## Screening crystals of three elements for a specified minimum direct gap

The aim here is to identify, among 14 crystals of three elements, a crystal whose minimum direct gap equals 1.0 eV within 0.1 eV. Candidates are calculated one after another with LDA in Quantum ESPRESSO. For each candidate, the formation energy has been determined in earlier calculations. These values are collected below.

```
candidate                  formation energy (eV/atom)
GaAlN2 (P-6m2)                                -1.1018
IrAsS (Pmn2_1)                                -0.6789
ZnHgS2 (R3m)                                  -0.5305
In4AsP3 (R3m)                                 -0.2058
CuSbBr4 (P2/m)                                -0.7103
ZrPdSi (half-Heusler)                         -0.8446
ZrHfO4 (P2_1)                                 -3.9112
MgZnF4 (Cmmm)                                 -3.1284
Zr2TiO6 (Immm)                                -3.5927
NaSbTe2 (R-3m)                                -0.4381
SrSnO3 (cubic perovskite)                     -2.5539
Ga3SbP2 (I-4m2)                               -0.2520
Al2AsP (I-42d)                                -0.5339
Zn4CdSe5 (I-4m2)                              -0.6250
```

The choice is guided by a trend in earlier results for crystals of three elements: those with a higher formation energy mostly show a smaller minimum direct gap.

For IrAsS, the first candidate, the calculation yields 1.4 eV. Since the value exceeds the target, the next candidate should have a higher formation energy. The choice falls on Ga3SbP2 (-0.2520 eV/atom), which gives 0.5 eV. A linear estimate from the last two results suggests a formation energy of roughly -0.4892 eV/atom. Among the candidates left, ZnHgS2 (-0.5305 eV/atom) is nearest, and its calculation yields 0.3 eV. The result for ZnHgS2 has moved away from the target, contrary to the rule of thumb, which indicates that the formation energy is not the only factor involved. The search nonetheless continues. To raise the result, the search moves to a lower formation energy, selecting Zn4CdSe5 (-0.6250 eV/atom). The value obtained is 0.9 eV. This identifies the crystal sought, and the search concludes after four runs.